The task: find the thickness of a film with (001) faces at which Hg (bcc) has a minimum direct gap of 2.6 eV, to within 0.1 eV. Each run is a PBE calculation in ABINIT. Only the settings 3.8, 5.7, 7.6 and 9.4 Å are available for runs.

We start at 5.7 Å and get 2.1 eV. The result lies below the target. A second run at 3.8 Å shows which way to go: it gives 2.6 eV. This meets the target within the tolerance, and the search ends.